### Screening crystals of three elements for a wanted bulk modulus

Using PET-OMAD-S in UPET 0.3.1, we calculate the bulk modulus of 10 crystals of three elements one by one until one comes within 4 GPa of 144 GPa. The table below lists the mean nearest-neighbour distance for each candidate, as found in earlier calculations.

```
candidate         mean nearest-neighbour distance (Å)
TaNbBi2 (Cm)                                    2.843
ZnCdSe2 (R3m)                                   2.490
ZrHf4N5 (Immm)                                  2.237
SrCa4S5 (R-3m)                                  2.840
Be2TeSe (P-4m2)                                 2.299
Al2HgS4 (I-4)                                   2.302
MgGeO2 (R-3m)                                   2.189
ZnHgS2 (Cm)                                     2.391
LiNbO3 (P4/mbm)                                 2.046
SrLiP (P6_3/mmc)                                2.736
```

For crystals of three elements, earlier results suggest that the mean nearest-neighbour distance and the bulk modulus tend to move in opposite directions: a larger mean nearest-neighbour distance mostly means a lower bulk modulus. That guides which candidate to try. We start with Be2TeSe, which gives 67 GPa. That is too low. The next candidate, LiNbO3, has a smaller mean nearest-neighbour distance (2.046 Å) and gives 146 GPa. So this crystal matches within the tolerance, and the search stops here.